My target is a volume per atom of 16.5 Å³ for SrO (rock salt), with a tolerance of 0.1 Å³. I vary the pressure and calculate each setting with PBEsol in SIESTA. My runs are restricted to 0, 3, 6, 9 and 12 GPa.

At 9 GPa I get 15.6 Å³. The value so far was too low. Since pressure lowers the volume per atom, I moved to 6 GPa, on the side this points to, and obtained 16.0 Å³.

On a linear estimate through the last two runs, the target lies at about 2.3 GPa. I used 3 GPa, the nearest available, and obtained 16.4 Å³. This result lies within the tolerance, and I ended the search at this point.